### Adjustment of share of S replaced by Se toward a set refractive index for SrS (rock salt)

The target was a refractive index of 2.203 for SrS (rock salt), within 0.006, reached by varying the share of S replaced by Se. The calculations used PBE in VASP. Runs were possible only at 0, 25, 50, 75 and 100 %.

Run 1 was made at 100 % and gave 2.277. The search opened at an extreme setting. The value there exceeded the target, so the next run moved inward to 50 %, which yielded 2.217. The value approached the target without reaching it, so 0 % was tried next. It returned 2.156. Since the results at 0 % and 50 % bracketed the target, 25 % was tried next and gave 2.187. The target, 2.203, was bracketed by 25 % and 50 % but not reached within the tolerance by either. Of the two, 50 % was closer and gave 2.217. On a straight line between the results, the target fell at about 38 %.